**Search over biaxial strain in the (0001) plane for a target density in Mo4Se7S (P3m1)**

This search looks for the biaxial strain in the (0001) plane at which Mo4Se7S (P3m1) has a density of 6.73 g/cm³, within 0.02 g/cm³. Each run uses SevenNet-l3i5+D3(BJ) in SevenNet. Runs are available only at -1.6, -0.8, 0, +0.8 and +1.6 %.

Starting at −0.8 %, the calculation gives 6.90 g/cm³. The last result was too high. The next setting was chosen on the side indicated by a known effect. That effect is that stretching a crystal usually lowers its density. With 0 %, the value is 6.81 g/cm³. The last two runs, joined by a straight line, point to about +0.71 %. The next run is at +0.8 %, the nearest setting. It gives 6.72 g/cm³. The search finished after three runs. The last result is within the tolerance.